Among 11 crystals that contain titanium, I looked for one with a formation energy of -2.8806 eV/atom, give or take 0.1000 eV/atom. Each candidate was calculated separately with PBEsol in VASP 6.6.1.

For each candidate, the volume per atom is already available from earlier calculations:

```
candidate   structure  volume per atom (Å³)
Ti3V3Si2Ge        P-6                 14.29
YTiAl2O6           R3                 10.21
TiCu2HgS4       I-42m                 19.65
TiTlNi          P-62m                 15.91
TiCuRu2           R3m                 13.63
Sc2TiBiO6          R3                 12.31
LaTiAl2O6      P4/mmm                  9.99
TiAl3Ni3W         R3m                 13.12
Zr2HfTiO8       P-42m                 10.68
TiIr2W         P4/mmm                 14.71
Ba3ZrTi2O9      P-3m1                 13.29
```

What helps here is that, in earlier results for crystals that contain titanium, a larger volume per atom has mostly come with a higher formation energy. So the volume per atom can guide which one to check.

TiCuRu2 comes first, at 0.1160 eV/atom.

That's above the target. Next is LaTiAl2O6, whose volume per atom is smaller at 9.99 Å³, and it gives -2.8958 eV/atom.

This one meets the target of -2.8806 eV/atom, so the search ends here after two runs.